This search determines the biaxial strain in the (110) plane that gives RuO2 (rutile) a mean nearest-neighbour distance of 1.9212 Å within 0.0020 Å. Each run is an r2SCAN calculation in the unnamed code. The available settings are limited to -1.5, 0, +1.5 and +3 %.

At +1.5 %, the first calculation gives 1.9472 Å.

The value so far is too high. Since stretching a crystal usually moves its atoms apart, the next setting is 0 %, which gives 1.9347 Å.

Fitting a straight line to the last two results puts the target near -1.6 %. The run is made at -1.5 %, the nearest available setting, giving 1.9219 Å.

This is within the tolerance, and the search ends here.